The question is which of 13 crystals of three elements has a minimum direct gap of 0.9 eV, within 0.1 eV. The minimum direct gap is calculated with r2SCAN in Quantum ESPRESSO, one candidate at a time. All structures used here had previously been relaxed with PBE+D3(BJ). The candidates and their known mean atomic mass are these:

```
candidate	mean atomic mass (u)
NbBr2Cl2 (Cm)	65
LiHO (R3m)	8
NaH2N (P4_2/ncm)	10
SrHCl (P4/nmm)	41
KH2N (P4_2/ncm)	14
SrHBr (P4/nmm)	56
Ag4I3Cl (P3m1)	106
AlB3N4 (C2/m)	14
Rb5PBr2 (P4/mmm)	77
AlB5N6 (P-62m)	14
Hf2TiS6 (P-3m1)	66
Al2PN (P-6m2)	25
LiH2N (P4_2/ncm)	6
```

Earlier results for crystals of three elements show that those with a higher mean atomic mass mostly have a smaller minimum direct gap. The choice of candidate follows this rule.

The first candidate is AlB5N6, with a minimum direct gap of 4.0 eV. Since the result is too high, Rb5PBr2 is taken next, with its higher mean atomic mass of 77 u. It gives 0.9 eV. The search ends with Rb5PBr2, whose value of 0.9 eV meets the target, after two runs.